## Adjusting biaxial strain in the (001) plane to reach a target band gap in Ga2InAs2P (Imm2)

Goal: find the biaxial strain in the (001) plane at which the band gap of Ga2InAs2P (Imm2) equals 0.369 eV to within 0.005 eV. Method: LDA calculations in SIESTA. The available settings are -3, -2, -1 and 0 %. Values between them cannot be run.

At 0 %, the first run gives 0.297 eV.

The result of the first run, made at the edge of the range of settings, was below the target. This leaves settings on one side only. Of these, -1 % is run next, with the result 0.331 eV.

A straight line through the last two runs reaches the target at about -2.1 %. The nearest available setting is -2 %, and it gives 0.360 eV.

That was a step in the right direction, though not far enough. At -3 %, further on, the result is 0.383 eV.

The target of 0.369 eV lies between the results of -3 % and -2 %. These two settings are neighbours, so there is nothing left to try between them, and neither result is within the tolerance. The closer result belongs to -2 %, at 0.360 eV. By linear interpolation, the target would be reached at about -2.4 %.